## The biaxial strain in the (0001) plane at which GaInAs2 (R-3m) reaches a target density

To find where the density of GaInAs2 (R-3m) equals 6.464 g/cm³ within 0.008 g/cm³, we vary the biaxial strain in the (0001) plane and calculate each setting with PET-OMat-S in UPET. We compute this quantity only at -1.6, -0.8, 0, +0.8 and +1.6 %.

The search begins at +1.6 %, which yields 6.338 g/cm³. Because stretching a crystal usually lowers its density and the present value is too low, we choose 0 % as the next setting. It gives 6.431 g/cm³. A linear estimate from the last two runs puts the target near -0.57 %, so we run at -0.8 %, the closest available setting, and obtain 6.463 g/cm³. This run satisfies the tolerance and completes the search.